# Search among crystals that contain lithium for a given density

Task: find, among 11 crystals that contain lithium, a crystal whose density is 5.94 g/cm³ (tolerance 0.10 g/cm³). Method: PBEsol, program: VASP, one candidate per run. The candidates, with their known mean atomic mass:

```
candidate    structure  mean atomic mass (u)
Li4Mg3ZnAs4      P-43m                  38.8
NaLiSb2F12        R-3m                  31.3
LiInSn2O6         Pmm2                  45.5
Li9P2N            R-3m                  11.5
BaCaLi2Bi2       P-3m1                 101.5
LiAg             P-3m1                  57.4
LiAlAu2        Heusler                 107.0
LiMgHBr2          P2/m                  38.4
NaLiCr2F8         Immm                  23.8
LiGa2CuS4          I-4                  42.3
LiInSe          P4/mmm                  66.9
```

For crystals that contain lithium, earlier results indicate that the density is mostly higher where the mean atomic mass is higher. The choice of candidates follows this trend. We start with LiInSn2O6. The result is 5.48 g/cm³. Too low, so a higher mean atomic mass is chosen: LiAg, at 57.4 u. Result: 5.62 g/cm³. Too low. Next is a crystal with a higher mean atomic mass, namely LiInSe (66.9 u), which gives 4.54 g/cm³. Against expectation, LiInSe moved the result away from the target. The mean atomic mass alone does not determine the outcome. The search goes on. Since the value is below the target, we move to a higher mean atomic mass and take BaCaLi2Bi2, whose mean atomic mass is 101.5 u. The result is 5.94 g/cm³. This is the crystal that was looked for. The search took four runs.